## Determination of the pressure that gives ZrB2 (P6/mmm) a prescribed c-axis thermal expansion coefficient at 300 K

For ZrB2 (P6/mmm), the pressure is sought at which the c-axis thermal expansion coefficient at 300 K equals 8.70 ×10⁻⁶/K, within 0.09 ×10⁻⁶/K. Calculations with PET-OMAD-S, carried out in UPET, provide the answer. Calculations can be performed only at the following settings: 0, 2.5, 5, 7.5 and 10 GPa.

A first calculation at 2.5 GPa yields 9.39 ×10⁻⁶/K. This is too high. Since a single run does not show in which direction to proceed, a second run is made at 7.5 GPa. It gives 8.46 ×10⁻⁶/K. Since the results at 2.5 GPa and 7.5 GPa lie on either side of the target, a setting between them, 5 GPa, is chosen next. The value obtained is 8.92 ×10⁻⁶/K. No available setting meets the tolerance. The results for 5 GPa and 7.5 GPa, which are neighbours, enclose the target of 8.70 ×10⁻⁶/K, and linear interpolation between them places it at about 6.2 GPa. The nearest result is that of 5 GPa, namely 8.92 ×10⁻⁶/K.